**The strain along [0001] under uniaxial stress required for a chosen band gap in ZnCdSeS (P3m1)**

The problem is to find the strain along [0001] under uniaxial stress at which the band gap of ZnCdSeS (P3m1) reaches 1.624 eV, within 0.006 eV. Calculations with HSE06@PBE in GPAW are used to answer it. All structures entered the calculations in the form obtained from an earlier relaxation with PBEsol. Calculations are available only at the following settings: -2.4, -1.6, -0.8 and 0 %.

Starting at 0 %, we obtain 1.546 eV. The first run was placed at one end of the range of settings, and its result came out too low. Only settings on one side are left to try, so the search moves to -1.6 %, which gives 1.628 eV. This agrees with the target within the tolerance, and the search concludes. An interpolation between the runs places the exact value 1.624 eV at roughly -1.522 %.